### Matching a desired band gap across crystals of space group C2 that contain nitrogen

We seek, among 9 crystals of space group C2 that contain nitrogen, a crystal whose band gap equals 2.08 eV to within 0.10 eV, calculating the band gap of each candidate in turn with VASP 6.6.1 using LAK. Before these calculations, all structures were relaxed using PBE. The mean atomic mass of every candidate is already known and is listed in the following table.

| candidate | mean atomic mass (u) |
|---|---|
| Ta3Nb3PN5 | 76.88 |
| Zr2HfCN2 | 66.83 |
| Al3B5N8 | 15.44 |
| Zr2Hf2TiWN6 | 71.26 |
| In3B5N8 | 31.91 |
| Si3Ge3N8 | 29.59 |
| TaNbN2 | 75.47 |
| Sc2Al2GaInN6 | 34.37 |
| ScInN2 | 46.95 |

Since earlier results for crystals of space group C2 that contain nitrogen show that those with a higher mean atomic mass mostly have a smaller band gap, the mean atomic mass of each candidate offered a guide to where its band gap would lie.

Calculated first, Zr2Hf2TiWN6 has a band gap of 0.00 eV.

Too low a result leads next to Sc2Al2GaInN6, whose mean atomic mass of 34.37 u is lower, and the calculation gives 2.46 eV.

The linear estimate points to a mean atomic mass of about 40.07 u, and among the crystals still available ScInN2, at 46.95 u, lies closest. It gives 2.02 eV.

This crystal is therefore the one that was sought, and the search ended there.